The question is which strain along [001] under uniaxial stress brings the mean nearest-neighbour distance of Sc3InN4 (C2/m) to 2.2455 Å, within 0.0004 Å. It is answered with PBE in the unnamed plane-wave code. The data set covers -1.5, -0.75, 0, +0.75 and +1.5 % and no other settings.

Run 1 is at 0 %. The result is 2.2435 Å.

So far the result is too low. We know that stretching a crystal usually moves its atoms apart. This points to +0.75 %, which gives 2.2456 Å.

The result is within the tolerance, so no further run is needed.